Our task is to find a crystal. It should have a volume per atom of 13.88 Å³, within 0.20 Å³. The candidates are 15 crystals of space group P4/mmm, and we calculate them one by one with SevenNet-0+D3(BJ) in SevenNet 0.13.0.

Before starting, look at the mean atomic mass. The table gives it for all candidates.

```
candidate  mean atomic mass (u)
BaSrTi2O6                 41.67
ScTaPb2O6                 73.63
Sc2ZrPbO6                 48.43
CaZr2PbO6                 52.57
NaTi2BiO6                 42.37
Ba2TaAlO6                 57.86
BaSrZr2O6                 50.34
TiAl2PbO6                 40.50
CaSc2ZrO6                 31.72
HfAl2PbO6                 53.56
Mg2ScNbO6                 28.25
KLaHf2O6                  63.10
SrHf2PbO6                 74.78
BaSrHf2O6                 67.79
TiSnPb2O6                 67.70
```

For crystals of space group P4/mmm, a higher mean atomic mass mostly goes with a larger volume per atom. Earlier results show this. It helps us pick the next candidate.

The first candidate is TiAl2PbO6. Its volume per atom comes out as 10.16 Å³. This falls short of the target. Next we look for a higher mean atomic mass. We take SrHf2PbO6, whose mean atomic mass is 74.78 u. It yields 14.04 Å³. Here we have found the crystal we were looking for. No more candidates need checking.